Setting the volume per atom of HfWO4 (P2_1) by biaxial strain in the (001) plane

Calculations with PBE in VASP 6.6.1 determine at which biaxial strain in the (001) plane the volume per atom of HfWO4 (P2_1) reaches 11.271 Å³, to within 0.020 Å³. No setting other than -1.5, 0, +1.5 and +3 % can be run.

At 0 %, the first run yields 11.112 Å³.

It is known that stretching a crystal usually gives it more volume. The value so far is too low, so the search continues with +1.5 %, which yields 11.267 Å³. This matches the target within the tolerance. The search ends here, after two runs.